Here the search runs over 10 crystals of space group Cmmm, seeking a volume per atom of 47.63 Å³ within 0.70 Å³. We compute one candidate at a time, with PBE in the unnamed plane-wave code. The table below gives the known mean atomic mass of each candidate.

| candidate | mean atomic mass (u) |
|---|---|
| As | 75 |
| Ga3InP4 | 56 |
| In4Sb | 116 |
| ScNb2O3 | 46 |
| ZnS | 49 |
| I | 127 |
| Al5P2 | 28 |
| BeTe | 68 |
| Y3C2 | 58 |
| AlH2 | 10 |

We choose with a rule drawn from earlier results for crystals of space group Cmmm: a higher mean atomic mass mostly means a larger volume per atom.

1. The search begins with BeTe, which gives 30.60 Å³.
2. The result lies below the target. We therefore move to I, with a higher mean atomic mass of 127 u, and obtain 47.79 Å³.

This is the crystal we were looking for, and the search ends here.